# Searching among crystals that contain arsenic for a crystal with a chosen elastic constant C11

The question here is which of 10 crystals that contain arsenic has an elastic constant C11 of 111.31 GPa, within 2.00 GPa. The elastic constant C11 is calculated for one candidate at a time with PBEsol in the unnamed plane-wave code. As a starting point, the workflow draws on earlier calculations of the volume per atom, listed here for every candidate.

| candidate | structure | volume per atom (Å³) |
|---|---|---|
| Al3AgAs2Se2 | P-4m2 | 23.5 |
| Ca4In4Sb3As | R3m | 29.6 |
| AlIn2Sb2As | P3m1 | 30.5 |
| InBAsP | R3m | 19.2 |
| CaGaAsO | P6_3mc | 18.6 |
| Al5InAsN5 | P3m1 | 12.8 |
| AlAs | wurtzite | 22.8 |
| ZnInAsTe | R3m | 28.1 |
| Al6GaBAs8 | P3m1 | 21.7 |
| LiAsSe2 | R-3m | 19.9 |

For crystals that contain arsenic, a larger volume per atom has mostly been found together with a lower elastic constant C11 in earlier results. The search uses this to decide which candidate to calculate next. For InBAsP, the first crystal calculated, the elastic constant C11 is 129.37 GPa. Since the result lies above the target, a crystal with a larger volume per atom is taken next: Al6GaBAs8, at 21.7 Å³, which gives 127.97 GPa. With the last result too high, Al3AgAs2Se2 is chosen next for its larger volume per atom of 23.5 Å³. Its calculation gives 112.03 GPa. The result matches the target of 111.31 GPa within the tolerance, so the search stops with this crystal.